### Search among films with (11-20) faces that contain copper for a given work function

Using LDA in VASP, candidates from 8 films with (11-20) faces that contain copper are calculated one after another to find a work function of 4.66 eV, within 0.01 eV. The table below lists the mean nearest-neighbour distance for each candidate, taken from earlier calculations.

| candidate | crystal structure | film | mean nearest-neighbour distance (Å) |
|---|---|---|---|
| ZnCu3(11-20) | R-3m | 6.4 Å | 2.430 |
| ZnCu(11-20) | R-3m | 6.5 Å | 2.471 |
| In2CuIrSn2(11-20) | R-3m | 6.7 Å | 2.663 |
| CrCuSe2(11-20) | R3m | 7.3 Å | 2.339 |
| InNiCu(11-20) | P3m1 | 4.2 Å | 2.493 |
| SrCuAgSi(11-20) | R3m | 8.4 Å | 2.565 |
| Al5Ni2Cu2Pt(11-20) | P3m1 | 6.0 Å | 2.404 |
| Al4CuRu(11-20) | R-3m | 4.0 Å | 2.410 |

Earlier results for films with (11-20) faces that contain copper show that those with a larger mean nearest-neighbour distance mostly have a smaller work function, and this guides the choice.

The search opens with ZnCu3(11-20), which gives 4.71 eV. Since the result is above the target, the next candidate has a larger mean nearest-neighbour distance. The choice is ZnCu(11-20) (2.471 Å), which gives 4.66 eV. That value lies close enough to 4.66 eV, and this crystal ends the search after two runs.